# Tuning the minimum direct gap of C (P6_3/mmc) by thickness of a hydrogen-capped film with (0001) faces

We search for the thickness of a hydrogen-capped film with (0001) faces that brings the minimum direct gap of C (P6_3/mmc) to 2.584 eV ± 0.010 eV, using PBE+D3(BJ) in Quantum ESPRESSO 7.5. The geometries come from a prior relaxation with PBEsol. The accessible settings are limited to 6.2, 8.3, 10.4 and 12.5 Å.

At 8.3 Å, the first calculation yields 2.485 eV.
This is too low, and one run does not show which way to go. A second run at 10.4 Å gives 2.426 eV.
The last step went the wrong way, so the next run is at 6.2 Å, on the other side. It gives 2.583 eV.
With the result this close to 2.584 eV, within the tolerance, no further runs are needed. The search took three runs.